Choosing the pressure that gives TiAl2PbO6 (I-42m) its target change in volume per atom

We seek the pressure at which TiAl2PbO6 (I-42m) has a change in volume per atom of −6.677 % (tolerance 0.400 %). The change in volume per atom is calculated with PBE, using Quantum ESPRESSO 7.5. We may carry out runs at 5, 10, 15 and 20 GPa and at no intermediate or additional settings.

The first run, at 20 GPa, gives −9.551 %. Since the first run was already at an end of the range and came out too low, all remaining settings lie on one side. 10 GPa is next and gives −5.516 %.

A straight line through the last two runs reaches the target at about 12.9 GPa. The nearest available setting is 15 GPa, which gives −7.658 %. Between the neighbouring settings 10 GPa and 15 GPa the result passes −6.677 %, but neither comes within the tolerance. The best available is 15 GPa, giving −7.658 %. Drawing a straight line between the two results, the target would be reached at about 12.7 GPa.